**Finding the biaxial strain in the (100) plane that gives Sr2TiRuO6 (P4/mmm) a chosen density**

This page records a search for the biaxial strain in the (100) plane at which the density of Sr2TiRuO6 (P4/mmm) comes to 5.565 g/cm³, with a tolerance of 0.020 g/cm³. All runs use r2SCAN in VASP. The set of possible runs is fixed: -2.4, -1.2, 0, +1.2 and +2.4 %.

Starting at 0 %, the result is 5.766 g/cm³. So far the result is too high, and we know that stretching a crystal usually lowers its density. That points to +2.4 % as the next setting. It gives 5.564 g/cm³. That is within the tolerance, and the search is complete.